Target: a uniaxial stress of 0.333 GPa for ZnS (wurtzite), within 0.060 GPa. I vary the strain along [0001] under uniaxial stress and calculate with Stillinger-Weber, using LAMMPS. The available settings are -1, -0.5, +0.5 and +1 %, and nothing in between.

Starting point -1 %. Result: -0.684 GPa. Current result: too low. Because more stretching needs more tensile stress, the next setting is -0.5 %. It gives -0.337 GPa. The last two points, joined by a straight line, put the target near +0.47 %. Closest available: +0.5 %. It gives 0.306 GPa. This is close enough to 0.333 GPa. The search ends after three runs.

I collect all runs in the table below, earliest first.

| strain (%) | uniaxial stress (GPa) |
|---|---|
| -1 | -0.684 |
| -0.5 | -0.337 |
| 0.5 | 0.306 |